# Finding the biaxial strain in the (100) plane that gives TeSeO4 (Ima2) the effective hole mass we want

Here is how I looked for the biaxial strain in the (100) plane that brings the effective hole mass of TeSeO4 (Ima2) to 1.409 mₑ, within 0.010 mₑ. All runs used r2SCAN in GPAW 26.7.0. Keep in mind that the calculations can only be done at -4.5, -3, -1.5 and 0 %.

First I tried 0 % and got 1.548 mₑ. After the first result came back too high at an end of the range, the search could only go one way. -1.5 % was next in line and returned 1.479 mₑ. A linear estimate from the last two runs gives about -3.0 %. Running at -3 %, the nearest setting available, gave 1.414 mₑ. With that, the target of 1.409 mₑ is met within the tolerance, and the search is done.